The task is to find, among 11 crystals that contain gallium, one with a Young's modulus of 163.6 GPa, give or take 7.0 GPa. Each candidate is calculated in turn with PET-MAD-S 1.6 in UPET.

Previous work has computed the volume per atom for each candidate. The table collects these values.

```
candidate,structure,volume per atom (Å³)
GaInAsN,Cm,18.98
YGa2N3,P-3m1,11.05
ScGaIn4N6,Cm,14.64
Al2Ga5N7,R-3m,9.06
Ga2In3SbAsP3,Pm,25.71
Al2Ga4SbP2N3,Pm,16.25
Sc4AlGa3N8,P-4,12.72
AlGaBP3,Imm2,17.25
AlGa2As2P,Imm2,22.00
AlGa4InAs6,C222,23.71
Al3GaIn2Sb6,Cm,31.13
```

For crystals that contain gallium, the volume per atom and the Young's modulus tend to move in opposite directions. Earlier results show that a larger volume per atom mostly means a lower Young's modulus. The search follows that hint. We start with Ga2In3SbAsP3. The calculation gives 79.2 GPa. The result falls short. We turn to a crystal with a smaller volume per atom: GaInAsN, at 18.98 Å³. Its result is 103.8 GPa. The result is too low. The next pick is ScGaIn4N6, with a smaller volume per atom of 14.64 Å³. It returns 155.3 GPa. The last two results define a straight line. It reaches the target at a volume per atom of roughly 13.94 Å³. Sc4AlGa3N8, at 12.72 Å³, is the nearest candidate left, and it gives 166.3 GPa. It lies within the tolerance, so this is the crystal that was sought. The search took four runs.